This memo tracks a search through 9 crystals that contain germanium for a minimum optical phonon frequency of 137 cm⁻¹, within 5 cm⁻¹. Each candidate is run separately with PBE+D3 in CP2K.

Earlier calculations give the following mean nearest-neighbour distance for each candidate.

| candidate | structure | mean nearest-neighbour distance (Å) |
|---|---|---|
| CaGaGeH | P3m1 | 2.09 |
| SiGeSn2 | P-4m2 | 2.65 |
| SiGeSn2 | R3m | 2.64 |
| GeSiC2 | R3m | 1.78 |
| Si2Ge3C | Imm2 | 2.22 |
| SiGe9 | I-4m2 | 2.47 |
| GeSn3C2 | Imm2 | 2.29 |
| GePbCS | P3m1 | 2.31 |
| Ge2CO2 | I-4m2 | 1.86 |

Among crystals that contain germanium, those with a larger mean nearest-neighbour distance mostly have a lower minimum optical phonon frequency, judging by earlier results. That shapes which candidate we try.

Our first run is on SiGeSn2 (R3m), which gives 47 cm⁻¹. Below target, so on to CaGaGeH, where the mean nearest-neighbour distance is smaller (2.09 Å). It gives 139 cm⁻¹. So this is the one, and the search ends here.